Starting from 16 crystals that contain cadmium, candidates were calculated one by one with LDA in VASP to find one with a bulk modulus of 117.22 GPa, within 4.00 GPa. For each candidate, the formation energy from earlier calculations is given here.

```
candidate             formation energy (eV/atom)
CdO (zinc blende)                        −1.1958
Cd4Te2SeS (Pmm2)                         −0.4552
MgZn2CdO4 (P-4m2)                        −1.8899
Cd3TeS2 (P3m1)                           −0.5256
ZnCdSn2O6 (R3)                           −1.8111
Zn3Cd2Se2S3 (R3m)                        −0.6889
ZnCdTe2 (R3m)                            −0.3561
CaCdSi2O6 (C2/c)                         −2.9095
HgCdSe2 (P-4m2)                          −0.3596
CdTe (wurtzite)                          −0.3549
Cd2Ge (antifluorite)                      0.1108
ZnCdSb3I (Cc)                            −0.1944
CdSnTeSe (Pmm2)                          −0.3199
Cd4Te3Se (P-43m)                         −0.3930
Zn2CdO3 (P3m1)                           −1.5033
CdHgS2 (P-4m2)                           −0.4577
```

The choice of the next candidate was guided by earlier results for crystals that contain cadmium: in these, a higher formation energy was mostly found together with a lower bulk modulus.

1. The first calculation, for Cd3TeS2, gave a bulk modulus of 57.99 GPa.
2. Since the value was too low, ZnCdSn2O6 was calculated next, as its formation energy of −1.8111 eV/atom was lower. The result was 164.21 GPa.
3. The straight line through the two latest results met the target at a formation energy of about −1.2424 eV/atom, and CdO, at −1.1958 eV/atom, was the nearest candidate left. It gave 117.82 GPa.

The value was within the tolerance, so this crystal was taken as the result of the search.